### Finding the share of Zr replaced by Ti at which ZrSeS (P6_3mc) reaches a target band gap

Target: a band gap of 0.973 eV ± 0.050 eV for ZrSeS (P6_3mc). Runs with r2SCAN+D3(BJ)-ATM in the unnamed code vary the share of Zr replaced by Ti until the target is met. Structure relaxation precedes these calculations and uses r2SCAN+D3(BJ). Runs are possible only at 0, 25, 50 and 100 %.

A run at 25 % opens the search with 0.513 eV.

That is too low. One run does not show which way to go, so a second run follows at 50 %. It gives 0.284 eV.

Moving this way takes us away from the target. At 0 %, on the opposite side, we get 1.004 eV.

The value falls within the tolerance. No further run is needed.